Among 12 crystals with the spinel structure, one with a maximum zone-centre phonon frequency without LO shift of 682.49 cm⁻¹ is sought, within 10.00 cm⁻¹. The maximum zone-centre phonon frequency without LO shift comes from MACE-MPA-0 runs in MACE, one candidate after the other. The mean atomic mass of each candidate is already known:

| candidate | mean atomic mass (u) |
|---|---|
| Co2CuTe4 | 99 |
| MgNi2O4 | 29 |
| LiTi2Se4 | 60 |
| CaLu2S4 | 74 |
| CaMn2Se4 | 67 |
| FeRh2O4 | 47 |
| ZnFe2Se4 | 70 |
| Lu2ZnS4 | 78 |
| LiTi2Te4 | 88 |
| Al2GeO4 | 27 |
| CaNi2Se4 | 68 |
| CuRh2Te4 | 111 |

The choice is guided by earlier results for crystals with the spinel structure: where the mean atomic mass is higher, the maximum zone-centre phonon frequency without LO shift is mostly lower.

1. For Co2CuTe4, the first candidate, the maximum zone-centre phonon frequency without LO shift comes out as 247.93 cm⁻¹.
2. Below the target. MgNi2O4 has a lower mean atomic mass, 29 u, and gives 558.33 cm⁻¹.
3. That is too low, so the next candidate has a lower mean atomic mass: Al2GeO4, at 27 u. It gives 684.17 cm⁻¹.

The result lies within the tolerance, so this is the crystal being sought.